The question was at which share of Ni replaced by Ru the volume per atom of NiSi2 (fluorite) reached 13.454 Å³, within 0.090 Å³. We answered it with PBE calculations in VASP. The answer had to come from runs at 0, 25, 50, 75 and 100 %. Those were the only settings allowed.

A first run at 25 % came out at 13.818 Å³. The value lay above the target. One run could not tell us which way to move. At 50 %, we got 14.250 Å³. We drew a straight line through the last two results. It hit the target near 4 %. We ran the closest setting, 0 %, and got 13.483 Å³. This was within the tolerance. The search stopped.